## Solution: choosing the thickness of a film with (111) faces that gives Co (fcc) its wanted mean nearest-neighbour distance

The task is to find the thickness of a film with (111) faces at which Co (fcc) has a mean nearest-neighbour distance of 2.462 Å, within 0.003 Å. The runs use PET-OMat-S in UPET. Results can be obtained for 4.1, 8.1, 12.2 and 16.2 Å, and for no other settings.

A first calculation at 4.1 Å yields 2.400 Å. Result of the first run: too low, at an extreme setting. That leaves the settings on one side only. Next: 12.2 Å, which gives 2.453 Å. Right direction, too short a step: 16.2 Å is tried next and gives 2.461 Å. Here the result meets the target of 2.462 Å within the tolerance, and the search is finished.